## GaAlN2 (P3m1): Debye temperature against share of Al replaced by In

Which share of Al replaced by In brings the Debye temperature of GaAlN2 (P3m1) to 503 K? We accept results within 20 K. Each run is done with the unnamed plane-wave code at the r2SCAN level. Runs can be done at 0, 33.3, 66.7 and 100 % and nowhere else. Any answer has to come from one of these settings.

Starting point: 33.3 %. This gives 647 K. The value is above the target. To find the direction, a second run is made at 66.7 %. The result is 552 K. The last change helped but did not reach the target. We go further, to 100 %, and get 472 K. None of the available settings hits the target of 503 K. It sits between the results for the adjacent settings 66.7 % and 100 %. Both are outside the tolerance. Of the two, 100 % is closer, with 472 K. Linear interpolation reaches the target at about 87 %.